Sought: one of 10 crystals that contain aluminium with an effective electron mass of 0.351 mₑ, within 0.008 mₑ. Candidates are calculated one at a time with PBE+D3 in SIESTA 5.4.2. The structures used here were relaxed with PBE in advance. Values of the minimum direct gap, taken from earlier calculations, are listed for all candidates.

```
candidate   structure  minimum direct gap (eV)
AlCuNCl          P3m1                     2.04
AlGaIn2O6          R3                     1.93
Al5As4P           R3m                     2.00
AlInCdO4          R3m                     1.04
AlGaInAs3          Cm                     0.44
AlGa4P5           I-4                     2.09
AlGaO3            R3c                     3.66
AlGaIn2Se6         Cm                     0.86
Al2O3            R-3c                     5.73
Al3As2P          P3m1                     2.16
```

For crystals that contain aluminium, earlier results link a larger minimum direct gap to a larger effective electron mass in most cases. The choice follows this rule.

The search starts with AlGaIn2Se6, which gives 0.157 mₑ. The value lies below the target, so AlGaO3 is chosen for its larger minimum direct gap, 3.66 eV. It yields 0.323 mₑ. The result lies below the target, so Al2O3 is tried next, as its minimum direct gap is larger (5.73 eV). It gives 0.371 mₑ. The search ended without a match. From the results and the search rule, the wanted crystal should have a minimum direct gap between 3.66 eV and 5.73 eV, but no untried candidate falls in that range. The closest result was that of Al2O3, at 0.371 mₑ.